Which biaxial strain in the (001) plane gives CaZnO2 (P-4m2) an in-plane stress of -0.836 GPa, to within 0.200 GPa? We find out by calculating with PBEsol in the unnamed code. The runs are limited to -1.5, -0.75, +0.75 and +1.5 %, and nothing in between.

Our first try is at +1.5 %, and it comes out at 2.824 GPa.

Right now we are too high. Here the physics helps: more stretching needs more tensile stress. That points us to -0.75 %, which gives -0.862 GPa. Close enough: the result sits within the tolerance, so the search ends here.